Which of 8 crystals of space group P4/mmm has a Young's modulus of 114.5 GPa, within 7.0 GPa? The Young's modulus is calculated for one candidate at a time with PBE in the unnamed plane-wave code. The volume per atom of each candidate, known from earlier calculations, is listed below.

```
candidate  volume per atom (Å³)
Li2MgAg                    18.0
Ba2TiSnO6                  13.8
Sn2SeS                     26.5
BaLaNi2O6                  11.7
Na2HgSI                    31.4
BaEuO2                     19.1
BaSc4Si3                   23.8
LaTi2AgO6                  12.0
```

The choice is guided by earlier results for crystals of space group P4/mmm, in which the Young's modulus is mostly lower where the volume per atom is larger.

Starting with Sn2SeS, the result is 74.7 GPa.

Too low, so the search turns to a smaller volume per atom, choosing BaSc4Si3 (23.8 Å³), which gives 92.6 GPa.

From the last two results, a linear estimate gives a volume per atom of about 20.5 Å³. The closest candidate left is BaEuO2 (19.1 Å³), which gives 113.1 GPa.

This meets the target of 114.5 GPa within the tolerance, so the crystal is the one looked for.